**Tuning the minimum direct gap of ZrHf4O10 (C2/m) by pressure**

This brief looks for the pressure at which ZrHf4O10 (C2/m) has a minimum direct gap of 3.65 eV, to within 0.01 eV. The calculations use WC and are run with SIESTA 5.4.2. For reference, the available settings are 0, 2.5, 5 and 10 GPa, and no others.

The first run, at 0 GPa, gives 3.60 eV. Since the first run already used the outermost setting and fell short, only one side of the range is left to try. With 2.5 GPa, the value comes out at 3.62 eV. The last two points define a straight line that meets the target at about 6.2 GPa. At 5 GPa, the closest available setting, the value is 3.65 eV. This falls within the tolerance, so the search is complete.

Below, the runs described in this text are set out in the order they were done.

```
pressure (GPa)  minimum direct gap (eV)
0                                  3.60
2.5                                3.62
5                                  3.65
```